The question is this. At which biaxial strain in the (0001) plane does the maximum zone-centre phonon frequency without LO shift of SiSn (wurtzite) reach 340 cm⁻¹, within 1 cm⁻¹? We answer it with calculations using GFN1-xTB in tblite. The choice is restricted. Runs are possible at 0, +1, +2 and +3 %, and not at values in between.

A first calculation at 0 % gives 361 cm⁻¹. The first setting tried was the outermost one available. The value it produced was too high. Only one direction is left open. The next run uses +2 % and returns 344 cm⁻¹.

The direction was right and the step too short. A run further on, at +3 %, gives 340 cm⁻¹. That is close enough to 340 cm⁻¹, and we can stop here.